**Exercise: a search through crystals that contain arsenic for a chosen effective hole mass**

Using mBJ in VASP, we look for a crystal with an effective hole mass of 0.24 mₑ, within 0.02 mₑ, among 14 crystals that contain arsenic. The candidates are calculated one by one. Before these calculations, all structures were relaxed with PBEsol.

Earlier calculations give the band gap of each candidate, listed in the table below.

| candidate | band gap (eV) |
|---|---|
| Sc2AsPO8 (I-4m2) | 5.300 |
| AlGa2BAs4 (Pm) | 0.851 |
| AlGa3SbAs3 (Pm) | 0.704 |
| Ag3AsSe3 (R3c) | 0.965 |
| Al2SbAs (Cm) | 1.271 |
| In3AsP2 (I-4m2) | 1.241 |
| Si3GeAs4O2 (P1) | 1.323 |
| Ge2As2O (Cmc2_1) | 1.037 |
| GaAl3As4 (P3m1) | 1.888 |
| Si2As2O (Cmc2_1) | 1.650 |
| Al5As2P3 (R3m) | 1.994 |
| Ga3In3Sb3AsP2 (Pm) | 0.449 |
| ZnSiAs2 (I-42d) | 1.747 |
| Al3AsP2 (P3m1) | 2.078 |

Earlier results for crystals that contain arsenic show that those with a larger band gap mostly have a larger effective hole mass. We use this to guide the choice. Starting with Sc2AsPO8, we get an effective hole mass of 4.03 mₑ. That is too high, so the next candidate should have a smaller band gap: AlGa2BAs4, with 0.851 eV. It gives 0.24 mₑ. We are within the tolerance now, so the search stops here with this crystal after two runs.